Problem: which of the 12 crystals that contain cobalt has a formation energy of -0.179 eV/atom, to within 0.020 eV/atom? The formation energy is calculated with PBEsol in VASP, one candidate at a time.

The table gives the known mean atomic mass of each candidate.

| candidate | structure | mean atomic mass (u) |
|---|---|---|
| CoRu | P4/nmm | 80 |
| AlCo2Pt | Pmmm | 85 |
| Fe5Co3Ni2 | P4/mmm | 57 |
| AlCo2Ni | P2_1/m | 51 |
| CoNi2Rh3 | R32 | 81 |
| AlCo | R-3m | 43 |
| Ti3Co4 | I4/mmm | 54 |
| TaAl10Co | R-3 | 42 |
| CoRh | R-3m | 81 |
| NbCo2 | CdI2 type | 70 |
| Co2Pb3 | P-4c2 | 148 |
| Sc3CoB2C2 | Imm2 | 30 |

In earlier results for crystals that contain cobalt, the mean atomic mass and formation energy mostly rise together, a higher mean atomic mass going with a higher formation energy. This shapes the choice.

1. Candidate 1 is Sc3CoB2C2, with a formation energy of -0.390 eV/atom.
2. Below target, so the next candidate has a higher mean atomic mass. This is Fe5Co3Ni2, at 57 u, giving 0.023 eV/atom.
3. A straight line through the last two results puts the target at a mean atomic mass of about 44 u. Of those left, AlCo is nearest (43 u) and gives -0.248 eV/atom.
4. A linear estimate from the last two results gives a mean atomic mass of roughly 47 u. The closest remaining candidate is AlCo2Ni, at 51 u, which gives -0.211 eV/atom.
5. Linearly, the target corresponds to a mean atomic mass of about 58 u. Among the remaining crystals, Ti3Co4, with 54 u, is nearest. It gives -0.177 eV/atom.

That is close enough to the target, so this crystal is the answer.